Worked example: a target minimum direct gap among crystals of space group P6_3mc

Problem: 14 crystals of space group P6_3mc are candidates for a minimum direct gap of 4.0 eV, within 0.1 eV. We calculate them one by one with PBE0@PBE in GPAW 26.7.0. A separate method, PBEsol, was used to relax the structures first.

The table below lists the mean atomic mass of each candidate, known in advance.

| candidate | mean atomic mass (u) |
|---|---|
| GeC | 42 |
| MgZn2O3 | 34 |
| Ga3As2P | 65 |
| Mg2Pd3O8 | 38 |
| KMgSb | 62 |
| Zn2GeO3 | 42 |
| NaTlO | 81 |
| ZnTe | 96 |
| MgS | 28 |
| Zn2CdTe3 | 104 |
| Y2AlN3 | 41 |
| HfC | 95 |
| Al3As2P | 44 |
| Zn2SeS | 60 |

Guide: in earlier results for crystals of space group P6_3mc, the minimum direct gap is mostly smaller where the mean atomic mass is higher.

1. First, Mg2Pd3O8. Its minimum direct gap comes out as 3.2 eV.
2. The result is below the target, so we move to a lower mean atomic mass and take MgS, at 28 u. Result: 5.2 eV.
3. Linear estimate from the last two results: a mean atomic mass of about 34 u. The closest remaining candidate is MgZn2O3, at 34 u. It gives 3.9 eV.

This is the crystal sought, found after three runs.